A search among crystals with the cubic perovskite structure for a chosen formation energy

The question was which of 10 crystals with the cubic perovskite structure has a formation energy of -1.6930 eV/atom, within 0.0700 eV/atom. The formation energy had to be calculated with r2SCAN in GPAW for one candidate at a time. From earlier calculations, the volume per atom of every candidate is already known. The values are as follows.

| candidate | volume per atom (Å³) |
|---|---|
| RbGeI3 | 41.715 |
| CsGeI3 | 41.703 |
| CsCdI3 | 42.780 |
| HfGeO3 | 13.597 |
| ScAlO3 | 9.472 |
| KGeI3 | 41.275 |
| CsPbF3 | 22.592 |
| LaAgO3 | 13.423 |
| CsInCl3 | 31.486 |
| KHgBr3 | 34.491 |

Among crystals with the cubic perovskite structure, a larger volume per atom has mostly gone together with a higher formation energy in earlier results, and this guided the search.

1. The first candidate was RbGeI3, for which the formation energy came out as -0.9936 eV/atom.
2. Since this exceeds the target, I turned to a crystal with a smaller volume per atom, namely CsInCl3 (31.486 Å³), and obtained -1.6843 eV/atom.

This is the crystal I was looking for, so the search ends here.